### A crystal with a chosen mean nearest-neighbour distance from among crystals that contain zirconium

We seek, among 9 crystals that contain zirconium, a crystal with a mean nearest-neighbour distance of 2.15 Å to within 0.01 Å. Each candidate is calculated in turn with PBEsol, using Quantum ESPRESSO 7.5. For guidance we have the mean atomic mass of each candidate, which is known in advance and given in the following table.

```
candidate,structure,mean atomic mass (u)
ZrTiSn2O6,Fm-3m,47
ZrHfSe4,P2_1/m,98
Zr4CN3,C2/m,52
ZrNbCN,P4/nmm,53
ZrHfO4,Pnc2,56
Ba3ZrTi2O9,P4mm,50
Zr4Ru2N,Fd-3m,83
BaSrZrHfO6,F-43m,59
Sr3ZrHf2O9,P4/mmm,57
```

The candidates are chosen with a rule drawn from earlier results for crystals that contain zirconium, in which those with a higher mean atomic mass have mostly shown a larger mean nearest-neighbour distance.

The search starts with BaSrZrHfO6, and the result is 2.24 Å. This is too high, so a crystal with a lower mean atomic mass comes next: Zr4CN3, whose mean atomic mass is 52 u. It gives 2.28 Å. Contrary to the rule of thumb, Zr4CN3 takes the result further from the target, which shows that the mean atomic mass is not the only factor at work. We continue the search all the same. To bring the result down, a crystal with a lower mean atomic mass is chosen, namely ZrTiSn2O6 at 47 u, and it yields 2.13 Å. The last two results, read as a straight line, place the target at a mean atomic mass of about 48 u. This points to Ba3ZrTi2O9, the nearest of the remaining candidates at 50 u, which gives 2.15 Å. That agrees with 2.15 Å within the tolerance, so this crystal is the one we were looking for.